At which share of Ge replaced by Si does the density of Ge5Sn3 (Cm) equal 4.35 g/cm³, within 0.06 g/cm³? PET-MAD-S 1.6 calculations in UPET are used to answer this. Runs are available at 0, 40, 60, 80 and 100 % and at no intermediate or further settings.

The run at 0 % is the first and gives 5.37 g/cm³. The first run used a setting at one end of the available range, and the result was too high. Only settings on one side are therefore left, and 60 % was run next. It gave 4.64 g/cm³. A linear estimate based on the last two runs gives 84 %. This is rounded to the nearest available setting, 80 %, which gives 4.37 g/cm³. This meets the target: at 80 %, the value is 4.37 g/cm³.